Which share of Ga replaced by In brings the onset of strong absorption of Ga2S3 (Cc) to 4.378 eV? We accept results within 0.030 eV. Each run is done with VASP 6.6.1 at the HSE06 level. Only the settings 0, 25, 50 and 100 % are available for runs.

The first run, at 25 %, gives 4.151 eV.

This is too low. One run does not show which way to go, so we try 50 % next. It gives 4.062 eV.

The last step went the wrong way. The next run is on the other side, at 0 %. It gives 4.396 eV.

That is within the tolerance of the target. The search ends here.

Interpolated between the runs, the setting for exactly 4.378 eV is about 1.8 %.